# Setting the transverse speed of sound of InP (zinc blende) by varying the share of In replaced by Ga

The aim is the share of In replaced by Ga at which InP (zinc blende) has a transverse speed of sound of 3.20 km/s, to within 0.04 km/s. Calculations use MACE-MPA-0 in MACE. Runs are restricted to 0, 25, 50, 75 and 100 %, and the search is confined to these settings.

The first run, at 50 %, gives 2.90 km/s. That lies below the target. To find the direction, a second run is made at 0 %, and it gives 2.51 km/s.

A straight line through the last two runs reaches the target at about 88 %. The nearest available setting, 100 %, gives 3.21 km/s. This meets the target. The answer is 100 %, with 3.21 km/s, found in three runs.

Each run mentioned above appears in the table below, listed in the order it was made.

```json
[
  {"share replaced (%)": 50, "transverse speed of sound (km/s)": 2.90},
  {"share replaced (%)": 0, "transverse speed of sound (km/s)": 2.51},
  {"share replaced (%)": 100, "transverse speed of sound (km/s)": 3.21}
]
```